## Target strain normal to the plane for Zr3Hf2N5 (C2/m): scan of biaxial strain in the (010) plane

Calculations with PET-OMat-S in UPET determine the biaxial strain in the (010) plane that brings the strain normal to the plane of Zr3Hf2N5 (C2/m) to 0.96 % within 0.20 %. Runs are possible only at -2.4, -1.2, +1.2 and +2.4 %.

The first run, at +1.2 %, gives -0.87 %.

The result is too low, and a crystal that is stretched in a plane usually gets thinner across it. The search therefore continues with -2.4 %, giving 1.93 %.

A straight line through the last two results points to about -1.2 %. The nearest setting, -1.2 %, gives 0.97 %.

The search is complete after three runs, as this result lies within tolerance.